# Finding a crystal with a wanted longitudinal speed of sound among crystals that contain cadmium

We search 12 crystals that contain cadmium for a longitudinal speed of sound of 3.37 km/s, within 0.06 km/s. Candidates are calculated one by one with PET-OMAD-S in UPET 0.3.1. From earlier calculations, the candidates have these mean nearest-neighbour distances:

```
candidate             mean nearest-neighbour distance (Å)
CdHg2Se2S (Cmc2_1)                                  2.570
ZnCd6S7 (Cm)                                        2.466
ZnCd3Se4 (Pm)                                       2.539
Ta2Zn3CdN6 (C2)                                     1.991
Zn2CdHg5Se4S4 (Amm2)                                2.471
Cs2CdPbBr6 (P4/mmm)                                 3.001
CsCdIBr2 (P4/mmm)                                   3.019
Cd2Pb2TeSe2S (Pc)                                   2.796
ZnCd2Te3 (I-4m2)                                    2.729
Zn5CdTe2Se3S (Cm)                                   2.452
BeCd4Te3Se2 (Imm2)                                  2.626
Zn4CdSe4S (R3m)                                     2.422
```

Earlier results for crystals that contain cadmium link the two properties: a larger mean nearest-neighbour distance usually means a lower longitudinal speed of sound. We use this to choose. We start with ZnCd3Se4, which gives 3.67 km/s. The value is too high. Next comes ZnCd2Te3, whose mean nearest-neighbour distance is larger, at 2.729 Å. It gives 3.34 km/s. This is the crystal we looked for.